Using PET-MAD-S 1.6 in UPET 0.3.1, the pressure was adjusted from run to run to bring the change in volume per atom of HfB2 (P6/mmm) to -2.0 %, within 0.2 %. The available settings are limited to 2.5, 5, 7.5 and 10 GPa.

The search begins at 10 GPa, which yields -4.4 %.

An undershoot at the very first run, which used the outermost setting, leaves a single direction open. Moving one step in that direction, to 7.5 GPa, gives -3.5 %.

Drawing a straight line through the last two results puts the target near 3.3 GPa. At 2.5 GPa, the nearest setting available, the value is -1.3 %.

The last two runs, joined by a straight line, point to about 4.1 GPa. Taking the nearest available setting, 5 GPa, gives -2.5 %.

Neither 2.5 GPa nor 5 GPa gives a result within the tolerance, although -2.0 % lies between them. Of the two, 5 GPa is nearer, with -2.5 %. A linear estimate between the two results puts the target at about 4.0 GPa.